Using VASP 6.6.1 with r2SCAN, we search for the biaxial strain in the (001) plane giving Ga2Pt (antifluorite) a mean nearest-neighbour distance of 2.5677 Å, within 0.0005 Å. Only the settings -0.8, 0, +0.8 and +1.6 % are available for runs.

Starting at 0 %, the calculation yields 2.5698 Å. Next comes -0.8 %, chosen because stretching a crystal usually moves its atoms apart and the value so far is too high. This run gives 2.5676 Å.

The target of 2.5677 Å is thus met within the tolerance after two runs. By interpolation, the setting for exactly 2.5677 Å is about -0.764 %.